**Finding the biaxial strain in the (001) plane that gives Cd3Pb2SeS4 (Imm2) a target band gap**

The question is at which biaxial strain in the (001) plane the band gap of Cd3Pb2SeS4 (Imm2) reaches 1.02 eV, within 0.01 eV. This is answered by calculations with PBEsol in VASP. Runs can only be performed at the following settings: -0.75, 0, +0.75 and +1.5 %.

Starting at 0 %, the result is 0.95 eV. The value is below the target. Since a single run does not show which way to go, a second one was made at +0.75 %, giving 1.00 eV. The change was in the right direction but too small, so the next run was made further on, at +1.5 %. This gives 1.02 eV. The result is close enough to the target of 1.02 eV, and three runs were needed in total.